This search aimed to find, among 12 films that contain aluminium, one whose electron affinity came within 0.030 eV of 3.798 eV. Each candidate was calculated in turn with r2SCAN+D3(BJ) using VASP. The structures used here had previously been relaxed with PBE.

For each candidate, the band gap from earlier calculations is collected in the table below.

| candidate | crystal structure | film | band gap (eV) |
|---|---|---|---|
| Al2GaAs2N(100) | Imm2 | 3.8 Å | 2.564 |
| AlInSbP(11-20) | P3m1 | 8.5 Å | 1.135 |
| Al2Ga3P5(11-20) | R3m | 5.8 Å | 0.769 |
| AlAs(10-10) | wurtzite | 14.0 Å | 1.825 |
| Al3As2P(11-20) | P3m1 | 8.0 Å | 1.546 |
| Al3AsP2(100) | I-4m2 | 3.9 Å | 2.390 |
| AlCuS2(110) | I-42d | 7.5 Å | 2.028 |
| Al2CS(11-20) | R3m | 10.4 Å | 1.230 |
| Al4SbAsP2(11-20) | R3m | 4.1 Å | 2.223 |
| Al2AsP(11-20) | P3m1 | 7.9 Å | 2.132 |
| Al2TeC(11-20) | R3m | 11.0 Å | 0.878 |
| AlIn2AsP2(11-20) | P3m1 | 4.2 Å | 2.170 |

Earlier results for films that contain aluminium showed that those with a larger band gap mostly had a smaller electron affinity, and this guided the choice of candidates.

1. The first candidate was Al2GaAs2N(100), whose electron affinity came out as 3.357 eV.
2. The result was too low. A candidate with a smaller band gap was therefore chosen, AlAs(10-10) at 1.825 eV, and it gave 3.781 eV.

With this result the crystal being looked for had been found, after two runs.